# NbO2 (I4_1/a): strain normal to the plane against biaxial strain in the (001) plane

Which biaxial strain in the (001) plane gives NbO2 (I4_1/a) a strain normal to the plane of 1.315 %, to within 0.100 %? Calculations with PBEsol in VASP are used to find out. Consider only -1.5, -0.75, +0.75 and +1.5 %, since runs at any other setting are not possible here.

Start with -0.75 %. The result is 0.624 %.
The value so far is too low. Since a crystal that is stretched in a plane usually gets thinner across it, the next setting is -1.5 %. It gives 1.290 %.
This lies within the tolerance, and the search ends.